## SiO2 (Imma): mean nearest-neighbour distance against biaxial strain in the (100) plane

At which biaxial strain in the (100) plane does the mean nearest-neighbour distance of SiO2 (Imma) reach 1.627 Å, within 0.001 Å? Calculations with PBE in the unnamed plane-wave code answer this. The choice of setting is limited to -0.8, 0, +0.8 and +1.6 %.

Start at +0.8 %. The result is 1.622 Å. At this point the value is too low. The next setting follows from a known fact: stretching a crystal usually moves its atoms apart. So we take +1.6 %. This gives 1.627 Å. This meets the target 1.627 Å. No further runs are needed.